Among 11 crystals that contain lanthanum, one with an effective hole mass of 0.995 mₑ, within 0.030 mₑ, is to be found. Candidates are calculated one at a time with PBEsol in VASP 6.6.1.

Known band gap of the candidates, from previous calculations:

| candidate | structure | band gap (eV) |
|---|---|---|
| LaTaSn2O6 | Pmm2 | 0.97 |
| LaIO | P4/nmm | 3.22 |
| LaYAl2Se6 | R32 | 0.66 |
| La4SeSO4 | P2/m | 2.62 |
| La2ScAlSe6 | P4/mmm | 0.41 |
| LaY3O6 | P3m1 | 3.98 |
| LaPS4 | I-4 | 1.42 |
| LaMg2Te3F | P-6m2 | 1.39 |
| LaLuYAlO6 | R3 | 3.97 |
| La2MgTiO6 | P4/mmm | 1.82 |
| LaTaSi2O8 | I-4m2 | 3.02 |

Earlier results for crystals that contain lanthanum show that those with a larger band gap mostly have a larger effective hole mass. This was used to guide the choice.

The search starts with LaMg2Te3F, for which an effective hole mass of 0.423 mₑ is obtained.

The result is too low, so a crystal with a larger band gap is taken next: La4SeSO4, with 2.62 eV. It gives 1.208 mₑ.

Too high. Next comes La2MgTiO6, whose band gap is smaller (1.82 eV). Result: 0.940 mₑ.

Result of the search: no match. The band gap of the wanted crystal is bounded by the results so far and by the search rule to the range from 1.82 eV to 2.62 eV. The untried candidates include no crystal in this range. The closest value, 0.940 mₑ, was obtained for La2MgTiO6.